The aim here is to find the strain along [010] under uniaxial stress at which Cu2BiSbS4 (P2_1/m) has a uniaxial stress of 1.609 GPa, to within 0.200 GPa. The runs were done with PBE in VASP 6.6.1. Bear in mind that we can only look at -2.4, -1.2, +1.2 and +2.4 %, since those are the settings for which runs can be done here.

Starting from -2.4 %, the first result is -1.768 GPa.

The value so far is too low. Since more stretching needs more tensile stress, the next setting to try is -1.2 %, which gives -0.874 GPa.

A straight-line estimate through the last two runs lands at about +2.1 %. Since +2.4 % is the nearest available setting, that was run next, giving 1.522 GPa.

That meets the target within the tolerance, which ends the search after three runs.